Out of 17 crystals that contain gallium, we look for one with an effective hole mass of 1.929 mₑ, within 0.070 mₑ, and compute the effective hole mass one candidate at a time with PBEsol in VASP 6.6.1. The table below collects the band gap of each candidate, as earlier calculations give it.

```
candidate,band gap (eV)
Al3Ga2BN6 (Cm),3.06
Ga5As3P2 (Cm),0.93
Ga4Te2SeS3 (Cm),1.82
Ga4InP5 (R3m),1.10
Ga2O3 (R-3c),2.67
Al3Ga3As5N (P31m),0.59
Al2GaP3 (C222),1.47
Al3GaInAs5 (Imm2),0.90
GaInTeS2 (Imm2),1.72
ScGaBi2O6 (R-3),2.64
GaAuSiSe4 (I-4),1.06
Al2Ga6AsP7 (P3m1),1.17
Sc5GaN6 (Amm2),0.66
Lu6AlGaO12 (R-3),3.89
AlGa2N3 (I-4m2),2.41
AlGa3SbAs3 (Pmm2),0.33
Al2Ga2Bi2S9 (Pbam),1.18
```

For crystals that contain gallium, earlier results tell us something useful: when the band gap is larger, the effective hole mass is mostly larger too. So we let the band gap steer the search. We try Al2Ga6AsP7 first and find 0.321 mₑ. That lands too low. We choose Lu6AlGaO12, which has a larger band gap of 3.89 eV, and get 1.963 mₑ. This crystal meets 1.929 mₑ, and we need to look no further.